For Al4Ga2As3P3 (Pm), we seek the biaxial strain in the (001) plane that brings the volume per atom to 21.09 Å³, allowing a deviation of 0.02 Å³. The values come from VASP calculations with PBEsol. Calculations are available at -1.5, -1, -0.5 and 0 % and at no other settings.

The first run, at 0 %, gives 21.56 Å³. The value so far is too high. Since stretching a crystal usually gives it more volume, the next setting is -1 %, which gives 21.25 Å³. Drawing a straight line through the two latest points, one expects the target at roughly -1.52 %. At -1.5 %, the nearest setting available, the calculation gives 21.09 Å³. With this result inside the tolerance, the search stops here, having taken three runs.